There are 10 films that contain nitrogen to choose from. The aim is an electron affinity of 1.659 eV, within 0.100 eV. Candidates are calculated one after the other with TPSS in VASP. A prior relaxation with r2SCAN provided the crystal structures.

Each candidate's band gap is available from earlier calculations. These values appear in the table that follows.

```json
[
  {"candidate": "Hf2N2O(101)", "crystal structure": "I4/mmm", "film": "3.7 Å", "band gap (eV)": 3.19},
  {"candidate": "AlBN2(11-20)", "crystal structure": "P3m1", "film": "4.3 Å", "band gap (eV)": 2.10},
  {"candidate": "Ge3N4(0001)", "crystal structure": "P6_3/m", "film": "7.7 Å", "band gap (eV)": 0.97},
  {"candidate": "TaNO(001)", "crystal structure": "P2_1/c", "film": "5.2 Å", "band gap (eV)": 1.98},
  {"candidate": "H4BrN(110)", "crystal structure": "P-43m", "film": "5.6 Å", "band gap (eV)": 4.10},
  {"candidate": "CsCSN(100)", "crystal structure": "Pnma", "film": "8.2 Å", "band gap (eV)": 4.38},
  {"candidate": "GaAlN2(100)", "crystal structure": "Pca2_1", "film": "13.6 Å", "band gap (eV)": 2.27},
  {"candidate": "ScAlN2(11-20)", "crystal structure": "P3m1", "film": "10.0 Å", "band gap (eV)": 2.30},
  {"candidate": "CaLiN(010)", "crystal structure": "Pnma", "film": "3.6 Å", "band gap (eV)": 0.33},
  {"candidate": "Sc5InN6(100)", "crystal structure": "C2/m", "film": "14.3 Å", "band gap (eV)": 0.28}
]
```

The choice is guided by a trend. For films that contain nitrogen, those with a larger band gap mostly show a smaller electron affinity. The starting candidate is Sc5InN6(100). The value obtained is 3.047 eV. The result lies above the target. We therefore turn to a crystal with a larger band gap: TaNO(001), at 1.98 eV. Its value is 4.439 eV. Contrary to the guide, TaNO(001) took us further from the target. Evidently the band gap does not decide everything. We go on. With the result above the target, I go to a larger band gap and calculate CsCSN(100) (4.38 eV). It gives 1.109 eV. A straight line through the two latest results suggests a band gap of about 3.98 eV. Since H4BrN(110) lies nearest, at 4.10 eV, it is calculated next. The value is 1.631 eV. The result matches the target of 1.659 eV. This crystal is the one sought.